At which biaxial strain in the (111) plane does the density of CdO (rock salt) come to 8.38 g/cm³, within 0.01 g/cm³? The question was answered with PBEsol calculations carried out in the unnamed plane-wave code. Runs are available at -1.5, -0.75, 0, +0.75 and +1.5 % and at no other settings, which means the setting in question can only be one of these.

At 0 %, the first value obtained is 8.27 g/cm³. It is known that stretching a crystal usually lowers its density. With the current value too low, this pointed the search toward -0.75 %, and the run there gave 8.32 g/cm³. From a straight line through the last two runs, the target should be reached at about -1.65 %. The next run is therefore made at -1.5 %, the nearest setting available, and gives 8.38 g/cm³. That is close enough to 8.38 g/cm³ to fall within the tolerance, and no further runs were needed.

For reference, the runs discussed so far are listed below in chronological order.

<table>
<tr><th>strain (%)</th><th>density (g/cm³)</th></tr>
<tr><td>0</td><td>8.27</td></tr>
<tr><td>-0.75</td><td>8.32</td></tr>
<tr><td>-1.5</td><td>8.38</td></tr>
</table>